Calculations with PBEsol in the unnamed plane-wave code were used to find, among 16 magnesium vacancies, one whose defect formation energy is 7.220 eV, within 0.300 eV. One candidate was calculated at a time. Earlier calculations have already provided the outward shift of the neighbours of every candidate. These values are listed here:

| candidate | crystal structure | defect | mean outward shift of neighbours (Å) |
|---|---|---|---|
| KMgP | P4/nmm | Mg vacancy, cell of 23 atoms | 0.09 |
| MgZnO2 | R-3m | Mg vacancy, −1.5% biaxial strain in the (0001) plane, cell of 27 atoms | 0.17 |
| MgAl2Cu | Cmcm | Mg vacancy, cell of 31 atoms | −0.03 |
| MgSc | CsCl type | Mg vacancy, cell of 31 atoms | −0.08 |
| La6MgAl | P4/mmm | Mg vacancy, cell of 31 atoms | −0.02 |
| Mg5ZnO6 | Cm | Mg vacancy (site 4 of 5), cell of 35 atoms | 0.17 |
| Mg14GaMo | Amm2 | Mg vacancy (site 4 of 7), cell of 31 atoms | −0.02 |
| MgZn2O3 | P6_3mc | Mg vacancy, cell of 47 atoms | 0.20 |
| MgTa2O6 | Pmn2_1 | Mg vacancy, cell of 35 atoms | 0.13 |
| KMgScN2 | P-4m2 | Mg vacancy, cell of 39 atoms | 0.15 |
| Mg3ZnO4 | Pm-3m | Mg vacancy, cell of 31 atoms | 0.11 |
| MgZn2Te3 | Cm | Mg vacancy (site 1 of 2), cell of 35 atoms | −0.30 |
| Mg4Si2GeSnN8 | P1 | Mg vacancy (site 2 of 4), cell of 31 atoms | 0.09 |
| Mg6NiO8 | Fm-3m | Mg vacancy, cell of 29 atoms | 0.08 |
| Mg2ZnO3 | P-3m1 | Mg vacancy (site 1 of 3), cell of 47 atoms | 0.11 |
| Mg3BN3 | P4/mmm | Mg vacancy (4-fold site), cell of 55 atoms | 0.09 |

For magnesium vacancies, a larger outward shift of the neighbours has been found in earlier results to go mostly with a higher defect formation energy. The choice was guided by this. The first calculation was done for the Mg vacancy in Mg14GaMo and gave a defect formation energy of 0.800 eV. To bring the result up, the Mg vacancy in MgZn2O3 was taken next, as its outward shift of the neighbours of 0.20 Å is larger. It gave 8.246 eV. To bring the result down, the Mg vacancy in KMgScN2 was taken next, as its outward shift of the neighbours of 0.15 Å is smaller. It gave 4.543 eV. Too low a result was obtained, and the next candidate, the Mg vacancy in MgZnO2, was picked for its larger outward shift of the neighbours of 0.17 Å. Its result is 7.098 eV. With this value the target of 7.220 eV is reached within the tolerance, and this crystal was taken as the answer after four runs.